The aim is the pressure that brings the volume per atom of Sc2Sb2Te3Se3 (Pm) to 27.39 Å³, within 0.20 Å³. Calculations with HSE06+D3 in VASP answer this. The accessible settings are limited to 0, 1, 2 and 4 GPa.

We start at 2 GPa, which gives 26.54 Å³. 0 GPa is chosen next because the value is too low and pressure lowers the volume per atom. It gives 28.43 Å³. From a straight line through the last two results, the target lies at about 1.1 GPa. We run at 1 GPa, the nearest setting available, and obtain 27.32 Å³. The result matches the target of 27.39 Å³ within tolerance, and no further runs are needed.